# The strain along [0001] under uniaxial stress that gives TaWMoN3 (R3) a chosen volume per atom

At which strain along [0001] under uniaxial stress does the volume per atom of TaWMoN3 (R3) come to 10.38 Å³, within 0.01 Å³? Calculations with r2SCAN in VASP 6.6.1 answer this. Runs are possible at -0.75, 0, +0.75 and +1.5 % only.

At 0 %, the first calculation gives 10.31 Å³. The current value is too low. It is known that stretching a crystal usually gives it more volume. This points the search to +1.5 %, and the run there gives 10.38 Å³. This result is close enough to 10.38 Å³, and the search ends after two runs.